Using PBE in the unnamed plane-wave code, we calculate the maximum zone-centre phonon frequency without LO shift of 15 crystals that contain sulfur one by one until we find a maximum zone-centre phonon frequency without LO shift of 213.2 cm⁻¹ within 10.0 cm⁻¹.

For each candidate we already have the mean atomic mass, which is shown here.

| candidate | mean atomic mass (u) |
|---|---|
| Hg3TeS2 (P3m1) | 132.25 |
| Hf3TiS8 (Pmm2) | 69.98 |
| Zn3Cd2Te2S3 (R3m) | 77.23 |
| La4MnS6O (P6_3mc) | 68.24 |
| Mg3TeS2 (P3m1) | 44.11 |
| Zn3Pb3TeSe3S2 (P31m) | 103.86 |
| BeS (zinc blende) | 20.54 |
| Lu3PbS4 (Pm-3m) | 107.54 |
| ZnBe3Te2S2 (R3m) | 51.47 |
| Sn3TeS2 (P-3m1) | 91.31 |
| ZnS (P3m1) | 48.72 |
| CuHgTeS (P-4m2) | 105.95 |
| ZnCd2S3 (Imm2) | 64.40 |
| ZnS (P6_3mc) | 48.72 |
| Pb7SeS6 (C2/m) | 122.98 |

In earlier work on crystals that contain sulfur, crystals with a higher mean atomic mass mostly had a lower maximum zone-centre phonon frequency without LO shift. We rely on this trend, within crystals that contain sulfur, to pick the next candidate.

1. Our first candidate, Hf3TiS8, gives 382.1 cm⁻¹.
2. That is too high, so the next candidate has a higher mean atomic mass: Pb7SeS6, with 122.98 u. It gives 217.1 cm⁻¹.

This crystal matches the target of 213.2 cm⁻¹, and the search ends after two runs.